The aim was to find the biaxial strain in the (100) plane at which the minimum direct gap of La2ScAlO6 (I4/m) reached 3.372 eV within 0.009 eV. This was determined from PBEsol calculations in VASP 6.6.1. The grid of settings comprised 0, +0.5, +1 and +1.5 % only.

The initial setting was +1 %, giving 3.396 eV. Since the value was above the target and one run gave no indication of direction, a second calculation was performed at +1.5 %, yielding 3.349 eV. The settings +1 % and +1.5 % are neighbours, and the target of 3.372 eV lay between their results. Neither result fell within the tolerance, so the search ended without a match. The closest was +1.5 % at 3.349 eV. A linear estimate between the two put the target near +1.26 %.